The aim is to find the biaxial strain in the (10-10) plane at which the volume per atom of AlGaAg2O4 (P-6m2) reaches 12.06 Å³, to within 0.03 Å³. The volume per atom is calculated with PET-OMat-S in UPET. Calculations are available only at the following settings: -1.6, -0.8, 0, +0.8 and +1.6 %.

Starting at 0 %, the result is 11.92 Å³.

It is known that stretching a crystal usually gives it more volume. With the current value too low, the next run therefore uses +0.8 % and returns 12.06 Å³.

The result agrees with the target of 12.06 Å³ within the tolerance, so the search stops here.